### Setting the volume per atom of Pb6Te5Se (C2/m) through the biaxial strain in the (100) plane

At what biaxial strain in the (100) plane does the volume per atom of Pb6Te5Se (C2/m) come to 34.53 Å³, within 0.06 Å³? The runs below, done with PBE in VASP, answer this. I should say that runs are possible at -1.2, 0, +1.2 and +2.4 % and at nothing in between.

At +1.2 %, the first calculation gave 34.88 Å³. Up to now the value is too high. It is known that stretching a crystal usually gives it more volume. Following that, the search moves on to -1.2 %, where the result is 34.07 Å³. The linear estimate from the two latest runs is about +0.2 %. At 0 %, the nearest setting available, the result was 34.49 Å³. That meets the target within the tolerance, so there was no need to go further. In all, the search used three runs.